This page records a search among 11 crystals of three elements for a formation energy of -1.792 eV/atom, with a tolerance of 0.100 eV/atom. Each candidate is calculated in turn with PBE+U in VASP. The mean atomic mass of all candidates is already available, as shown in the following table.

```
candidate,structure,mean atomic mass (u)
LuCoF6,P4_2/mcm,43
EuFe10Os2,Immm,84
Ca4Cr2O7,Cmce,29
Nb2Mn3O8,C2/c,37
Cr3FeO6,Cmc2_1,31
V5Bi3O14,Cm,50
Eu2Al5Ni3,Ibam,61
InFeO3,Cmcm,44
Gd3Si3Ge2,P-62c,88
Gd3NiIr,C2/m,145
Rb3VO3,P2_1/c,51
```

Among crystals of three elements, a higher mean atomic mass has mostly gone with a higher formation energy in earlier results. We use this to choose the next candidate. The search begins with Nb2Mn3O8, giving -2.591 eV/atom. Too low, then, so we look for a higher mean atomic mass and pick Eu2Al5Ni3 (61 u). The result is -0.391 eV/atom. From a straight line through the last two results, the mean atomic mass we want is about 46 u. The nearest remaining candidate is InFeO3 (44 u), giving -1.842 eV/atom. This crystal is the one sought, which ends the search after three runs.